# Selection of a crystal with a specified lattice parameter a from crystals of space group P-6

Among 8 crystals of space group P-6, one with a lattice parameter a of 5.288 Å, within 0.008 Å, was sought. The lattice parameter a was calculated for one candidate at a time with SIESTA at the revPBE level.

The mean atomic mass, already known for each candidate, is listed in the following table.

```
candidate  mean atomic mass (u)
TaNbC2                    74.47
Ta2NbC3                   81.81
TaCrC2                    64.24
TaRuC2                    76.51
Ta2NbN3                   82.80
TaVC2                     63.98
Ta2NbP3                   91.29
Ta3V2CrC6                 64.07
```

Since, for crystals of space group P-6, a higher mean atomic mass has mostly been accompanied by a larger lattice parameter a in earlier results, candidates are chosen with this in view.

A first calculation for Ta2NbP3 gave 6.238 Å. Since the last result was too high, a candidate with a lower mean atomic mass was taken. For TaCrC2 (64.24 u), 5.117 Å was obtained. The value falls short of the target. Accordingly, TaRuC2, whose mean atomic mass is higher at 76.51 u, was calculated next and yielded 5.285 Å. The target of 5.288 Å is thus met within the tolerance, and the search is concluded after three runs.